For CdCN2 (R-3m), the biaxial strain in the (0001) plane is to be found at which the density equals 4.866 g/cm³ to within 0.007 g/cm³. The question is answered by calculations with PET-MAD-S 1.6, using UPET. No settings other than -1, -0.5, 0, +0.5 and +1 % were considered in the calculations.

The value obtained in the first run, at 0 %, is 4.799 g/cm³. The next run used -1 %, which gave 4.865 g/cm³. This setting was chosen on the side indicated by physics, since stretching a crystal usually lowers its density and the preceding value was too low. This value lies within the tolerance, so the search was concluded after two runs.